### A screen of crystals of space group Pm for a chosen maximum zone-centre phonon frequency without LO shift

Goal: a maximum zone-centre phonon frequency without LO shift of 594 cm⁻¹, within 20 cm⁻¹. Candidates: 9 crystals of space group Pm. Method: SevenNet-0+D3(BJ) in SevenNet, one candidate per run.

From earlier calculations, the bulk modulus of each candidate is known:

```json
[
  {"candidate": "Ga8As3P5", "bulk modulus (GPa)": 74.74},
  {"candidate": "Mg2CdSnO4", "bulk modulus (GPa)": 96.63},
  {"candidate": "Al8As3P5", "bulk modulus (GPa)": 88.65},
  {"candidate": "ZrHfSn2S8", "bulk modulus (GPa)": 38.25},
  {"candidate": "Mo2TeSeS2", "bulk modulus (GPa)": 55.51},
  {"candidate": "SiGeSn2O8", "bulk modulus (GPa)": 222.29},
  {"candidate": "ScBi2SbTe4Se2", "bulk modulus (GPa)": 37.20},
  {"candidate": "In8As3P5", "bulk modulus (GPa)": 59.01},
  {"candidate": "InSb3Te5Se", "bulk modulus (GPa)": 43.24}
]
```

For crystals of space group Pm, a higher bulk modulus mostly means a higher maximum zone-centre phonon frequency without LO shift. We use this to choose the next candidate.

1. The search begins with In8As3P5, which gives 330 cm⁻¹.
2. This is too low. So the next crystal should have a higher bulk modulus. We take Mg2CdSnO4, with bulk modulus 96.63 GPa. It gives 597 cm⁻¹.

That matches the target. The search stops here.